MgGeN2 (R3m): biaxial strain in the (0001) plane required for a target strain normal to the plane

We seek the biaxial strain in the (0001) plane at which the strain normal to the plane of MgGeN2 (R3m) reaches 0.56 % within 0.07 %, using calculations with LAK in VASP 6.6.1. Runs exist for -2, -1, +1 and +2 % and for no other setting.

The calculation at +2 % comes first and gives −0.66 %.

As a crystal that is stretched in a plane usually gets thinner across it and the result so far is too low, the search moves to −1 %, giving 0.37 %.

From a straight line through the last two results, the target lies at about −1.6 %. We run at −2 %, the nearest setting available, and obtain 0.72 %.

The target of 0.56 % falls between the results for −2 % and −1 %, two adjacent settings, and no available setting reaches it within tolerance. The closest run is −2 %, giving 0.72 %. Straight-line interpolation puts the target at roughly −1.5 %.